This section asks one question. What pressure gives ZnPbTeS (P4/mmm) a volume per atom of 25.645 Å³, within 0.040 Å³? Runs with PET-MAD-S 1.6 in UPET 0.3.1 settle it. The calculations can be done at 0, 0.5, 1 and 1.5 GPa only.

We start at 0 GPa. The result is 25.901 Å³.

A value that is too high calls for a change of setting. Since pressure lowers the volume per atom, the change went toward 0.5 GPa. This gave 25.654 Å³.

The result lies within the tolerance. No further runs are needed.